Goal: one of 14 point defects in crystals that contain zirconium with a substitution energy of 3.3 eV, within 0.2 eV. Candidates are calculated singly with r2SCAN in VASP. For each candidate, the distance to the site's neighbours from earlier calculations is:

```
candidate	crystal structure	defect	mean distance to neighbours (Å)
ZrAl	WC type	V-doped, cell of 36 atoms	2.94
ZrV2	cubic Laves	Ti-doped, cell of 24 atoms	3.00
ZrTiSi4	F222	Nb-doped, cell of 36 atoms	2.71
ZrAg	R-3m	Hf-doped, cell of 32 atoms	3.03
ZrHfAl4C5	R3m	B-doped, cell of 33 atoms	2.07
Zr3O	R-3c	S-doped, cell of 32 atoms	2.45
ZrAu2	I4/mmm	Pd-doped, cell of 27 atoms	2.90
Zr2As3Se	P4mm	S-doped, cell of 24 atoms	2.80
Zr5Pb3	P6_3/mcm	Sn-doped, cell of 32 atoms	3.11
Zr2Ti3N5	R-3m	V-doped, cell of 40 atoms	2.15
Zr2PtIr3Si4	P-4m2	Hf-doped, cell of 30 atoms	3.11
Zr4Ni2N	Fd-3m	Sn-doped, cell of 28 atoms	2.69
ZrHf3O8	I-42m	Si-doped, cell of 24 atoms	1.68
ZrCuSiAs	P4/nmm	Ge-doped, cell of 32 atoms	2.62
```

In earlier results for point defects in crystals that contain zirconium, the substitution energy mostly went down when the distance to the site's neighbours went up. This guides the search. My first run is for V-doped Zr2Ti3N5, and the result is 1.7 eV. Too low, so I move to a smaller distance to the site's neighbours and pick Si-doped ZrHf3O8 (1.68 Å). The result is 3.2 eV. This crystal meets the target, and I end the search.